**A screen of crystals of two elements by band gap**

Which of 12 crystals of two elements has a band gap of 3.09 eV, within 0.30 eV? The band gap is calculated for one candidate at a time. The calculations use HSEsol in the unnamed plane-wave code. The crystal structures were relaxed beforehand with LDA. The mean atomic mass is already available for all candidates. The table gives it.

| candidate | structure | mean atomic mass (u) |
|---|---|---|
| SnO2 | rutile | 50.2 |
| SiO2 | rutile | 20.0 |
| MnTe | NiAs type | 91.3 |
| Ga2O3 | R-3c | 37.5 |
| Ti2O3 | R-3c | 28.7 |
| MnO2 | Pnma | 29.0 |
| CoGe | P2_13 | 65.8 |
| Y2O3 | R-3c | 45.2 |
| CO2 | P4_12_12 | 14.7 |
| Al2O3 | R-3c | 20.4 |
| CO2 | fluorite | 14.7 |
| CO2 | P6_422 | 14.7 |

Earlier results cover crystals of two elements. In them, the band gap is mostly smaller where the mean atomic mass is higher. This helps decide which candidate to try.

The first candidate is CO2 (P4_12_12). Its band gap comes out at 8.90 eV. That is too high. So the next crystal should have a higher mean atomic mass. The choice is SnO2, with a mean atomic mass of 50.2 u. It gives 2.96 eV. SnO2 reaches 2.96 eV, close enough to 3.09 eV. It took two runs to find it.